The question is which of 13 crystals of space group I-42m that contain oxygen reaches a density of 7.5 g/cm³, with a tolerance of 0.1 g/cm³. r2SCAN calculations in the unnamed code test one candidate at a time.

Already available for each candidate is its mean atomic mass, as follows.

```
candidate,mean atomic mass (u)
KGe2BiO6,48.93
Cs3NbO8,51.64
LuYAl2O6,41.38
SrCaSn2O6,46.11
SrZr2PbO6,57.33
ZrHf2SnO8,57.91
Hf3TiO8,59.28
KHf2BiO6,70.11
LaLuGa2O6,54.93
BaCaTi2O6,36.91
YAl2BiO6,44.78
CaZr2PbO6,52.57
BaZr2PbO6,62.30
```

Among crystals of space group I-42m that contain oxygen, a higher mean atomic mass mostly goes with a higher density, according to earlier results. The choice of candidate follows this.

The first calculation, for Hf3TiO8, gives 9.0 g/cm³.

Too high, so the search moves to a lower mean atomic mass. KGe2BiO6, at 48.93 u, gives 7.5 g/cm³.

It is therefore the crystal that was sought, and no further candidates need checking.